## Matching a required elastic constant C12 within a set of crystals of four elements

Among 13 crystals of four elements, one is sought whose elastic constant C12 equals 35.0 GPa within 3.0 GPa. The candidates are calculated one after the other with PET-OMAD-S in UPET. The mean nearest-neighbour distance of each candidate is known from earlier calculations and is listed below.

\begin{tabular}{lrr}
\hline
candidate & structure & mean nearest-neighbour distance (Å) \\
\hline
YSc2Ga2N5 & R3m & 2.21 \\
Ca2ZnWO6 & Fm-3m & 2.09 \\
Zn2CdHgSe4 & P3m1 & 2.51 \\
GaBSbP & R3m & 2.13 \\
Mg4TeSe2S & P3m1 & 2.55 \\
Ga3InB2P6 & P-4m2 & 2.21 \\
Zn4CdSeS4 & R3m & 2.36 \\
PtPbTeSe & R3m & 2.75 \\
Zn2CdHgTe4 & P3m1 & 2.70 \\
MgCu2GeSe4 & I-4 & 2.41 \\
MgZn2CdS4 & I-42m & 2.37 \\
Li4Au2SnPb & R3m & 2.77 \\
InBSbN & R3m & 1.88 \\
\hline
\end{tabular}

Among crystals of four elements, the elastic constant C12 has in earlier results mostly fallen as the mean nearest-neighbour distance rises, and the search is guided accordingly.

The first candidate is MgZn2CdS4, whose elastic constant C12 comes out as 56.3 GPa.

The result lies above the target. The next choice is therefore Mg4TeSe2S, whose mean nearest-neighbour distance of 2.55 Å is larger. Its result is 40.3 GPa.

The last two results, joined by a straight line, point to a mean nearest-neighbour distance of about 2.61 Å. The nearest candidate left is Zn2CdHgTe4 (2.70 Å), which gives 34.6 GPa.

This lies within the tolerance, and the crystal is accordingly the one sought.